**On the biaxial strain in the (010) plane required for a prescribed volume per atom of NbSb2 (C2/m)**

This study seeks the biaxial strain in the (010) plane that brings the volume per atom of NbSb2 (C2/m) to 23.134 Å³, within 0.050 Å³, by means of r2SCAN calculations with VASP 6.6.1. In the present work, only the settings -1.6, -0.8, 0, +0.8 and +1.6 % were accessible to calculation.

The search starts at 0 % and returns 22.882 Å³.
The current value is too low. As stretching a crystal usually gives it more volume, the appropriate next setting is +0.8 %, for which the calculation returned 23.116 Å³.
The result agrees with the target of 23.134 Å³ within the tolerance, which concludes the search.